Find one of 12 crystals that contain mercury whose net spin moment per atom is 1.758 μB, within 0.070 μB. You compute the candidates one after another using PBE in VASP. Earlier calculations give the mean nearest-neighbour distance for every candidate. We collect these values in the following table.

| candidate | structure | mean nearest-neighbour distance (Å) |
|---|---|---|
| GdAgHgPt | F-43m | 3.02 |
| Hg3Ru9B2C | P-3m1 | 2.23 |
| Eu2InHg | Heusler | 3.40 |
| CuHg2Ru | P4/mmm | 2.81 |
| Mn2Ni4HgGe | R-3m | 2.47 |
| CoCuHg2 | P4/mmm | 2.77 |
| MnHgPb2O4 | P4/mmm | 2.25 |
| Mn4HgO8 | C2/m | 2.05 |
| HgRu3B | Pm-3m | 2.24 |
| CuHgC2O6 | R-3 | 1.49 |
| MnHgSe2 | R3m | 2.58 |
| Rb3KNiHgO4 | Amm2 | 2.24 |

Among crystals that contain mercury, those with a larger mean nearest-neighbour distance mostly have a larger net spin moment per atom in earlier results, and this guides our choice.

First you compute MnHgSe2 and get 1.248 μB. Since the value falls short of the target, CuHg2Ru comes next, with a larger mean nearest-neighbour distance of 2.81 Å. It gives 0.274 μB. With CuHg2Ru, the value moves the wrong way. The mean nearest-neighbour distance does not tell the whole story, so you keep searching. Since the value falls short of the target, Eu2InHg comes next, with a larger mean nearest-neighbour distance of 3.40 Å. It gives 3.479 μB. A straight line through the last two results puts the target at a mean nearest-neighbour distance of about 3.08 Å. Of the candidates left, GdAgHgPt comes nearest with 3.02 Å, and it gives 1.780 μB. The value is close enough to 1.758 μB, so this crystal is the answer.